# On the strain along [001] under uniaxial stress required for a given volume per atom of WSi2 (I4/mmm)

Which strain along [001] under uniaxial stress brings the volume per atom of WSi2 (I4/mmm) to 13.565 Å³, within 0.020 Å³? Calculations with PBEsol in VASP can answer this. Please keep in mind that only -2, -1, 0, +1 and +2 % can be computed. Intermediate settings are not accessible.

At 0 %, the calculation gives 13.379 Å³.

Because stretching a crystal usually gives it more volume, and the current value is too low, the appropriate next step is +2 %. The run there gives 13.552 Å³. The result is within the tolerance, which ends the search after two runs.